In this exercise we ask at which strain along [11-20] under uniaxial stress the volume per atom of SiGe (R-3m) reaches 21.999 Å³, within 0.030 Å³. We answer the question with PET-OMat-S calculations in UPET. Keep in mind that runs are available only at -2, -1, 0, +1 and +2 %, so the answer has to be one of these values.

As a starting point we take +2 %, and the result is 22.203 Å³.

Since the value is too high and stretching a crystal usually gives it more volume, there is no need to test settings on the other side. The next run, at 0 %, produces 21.946 Å³.

One of the runs at 0 % and +2 % is above the target and the other below, so we choose +1 % between them. The result is 22.077 Å³.

At this point the search stops without success: the settings 0 % and +1 % are adjacent, their results bracket the target of 21.999 Å³, and both lie outside the tolerance. The nearest result belongs to 0 % and is 21.946 Å³. A straight line through the two points crosses the target near +0.4 %.